Our task is to find, among 10 crystals of space group I4mm, a crystal whose density of states near the Fermi level is 0.938 states/eV per atom, within 0.020 states/eV per atom. Each candidate is calculated in turn with r2SCAN, using the unnamed code. The crystal structures used here had been relaxed beforehand with PBE. We start from the mean atomic mass of the candidates, known in advance and given in the following table.

```json
[
  {"candidate": "ZrTi3VN5", "mean atomic mass (u)": 35.58},
  {"candidate": "La4BiSb", "mean atomic mass (u)": 147.73},
  {"candidate": "MnFeCo", "mean atomic mass (u)": 56.57},
  {"candidate": "ZrTi3CrN5", "mean atomic mass (u)": 35.69},
  {"candidate": "WMoO5", "mean atomic mass (u)": 51.40},
  {"candidate": "MnFeNi", "mean atomic mass (u)": 56.49},
  {"candidate": "TaVSe5", "mean atomic mass (u)": 89.54},
  {"candidate": "ZrTi3NbN5", "mean atomic mass (u)": 39.78},
  {"candidate": "ZrTi3TaN5", "mean atomic mass (u)": 48.58},
  {"candidate": "Co3Ni2Pd2", "mean atomic mass (u)": 72.43}
]
```

Earlier results for crystals of space group I4mm show that those with a higher mean atomic mass mostly have a higher density of states near the Fermi level. We use this to guide the choice. We begin with La4BiSb, for which the calculation gives 1.220 states/eV per atom. The value lies above the target. Moving to a lower mean atomic mass, we calculate Co3Ni2Pd2, whose mean atomic mass is 72.43 u, and get 0.925 states/eV per atom. This value is within the tolerance, so this crystal is the one we wanted.